At what biaxial strain in the (0001) plane does the maximum zone-centre phonon frequency without LO shift of CdHgTeS (P3m1) reach 260.4 cm⁻¹, within 0.4 cm⁻¹? Calculations with PBEsol in GPAW answer this question. The settings open to calculation are -2, -1, 0, +1 and +2 %.

The search starts at 0 %, where the value is 258.1 cm⁻¹. The value falls short of the target. To learn the direction, we try +1 %, which gives 256.1 cm⁻¹. A straight line through the last two runs reaches the target at about -1.1 %. The nearest available setting is -1 %, and it gives 260.5 cm⁻¹. The tolerance is satisfied. The search therefore ends.